# Screening films that contain carbon by their ionisation energy

Our question is which of 14 films that contain carbon has an ionisation energy equal to 5.602 eV, within a tolerance of 0.100 eV. We answer it by calculating one candidate at a time, with HSE06@PBE in GPAW 26.7.0. These calculations start from crystal structures that had been relaxed with PBEsol. The table below lists the band gap of each candidate, as known from earlier calculations.

| candidate | crystal structure | film | band gap (eV) |
|---|---|---|---|
| CaC2(010) | C2/c | 6.1 Å | 3.217 |
| HfC(110) | zinc blende | 14.1 Å | 0.869 |
| Pb3Se2C3O7(010) | – | 8 Å, Se at the surface | 2.704 |
| HfSiC2(11-20) | R3m | 9.8 Å | 1.514 |
| SnC(11-20) | wurtzite | 3.6 Å, H-capped | 4.575 |
| RbKPtC2(11-20) | – | 10 Å, Rb at the surface | 1.582 |
| AlInTeC(11-20) | R3m | 5.8 Å | 1.002 |
| LiC(010) | Immm | 16.9 Å | 3.999 |
| Si3GeC2(100) | C2 | 5.0 Å | 0.571 |
| SiC3(11-20) | R3m | 5.6 Å | 1.197 |
| BC2N(110) | P222_1 | 10.2 Å | 1.224 |
| Si2PbC3(11-20) | P3m1 | 9.9 Å | 0.885 |
| Li4PC2N3(110) | Amm2 | 6.0 Å | 3.752 |
| LiHC2O2(010) | P-1 | 14.1 Å | 4.505 |

Earlier results for films that contain carbon show that those with a larger band gap mostly have a higher ionisation energy. We use this trend to guide our choice.

Our starting candidate is LiC(010), whose ionisation energy is found to be 7.181 eV. This is too high, so we next choose a crystal with a smaller band gap: RbKPtC2(11-20), whose band gap is 1.582 eV. It gives 2.719 eV. Assuming a straight line through the two most recent points, the target should correspond to a band gap of about 3.144 eV. We therefore calculate CaC2(010), whose band gap of 3.217 eV is closest, and obtain 5.776 eV. The last two results define a straight line, which reaches the target at a band gap of approximately 3.124 eV. The remaining candidate nearest to this is Pb3Se2C3O7(010), with 2.704 eV, and it gives 5.667 eV. This crystal meets the target within the tolerance, which concludes the search.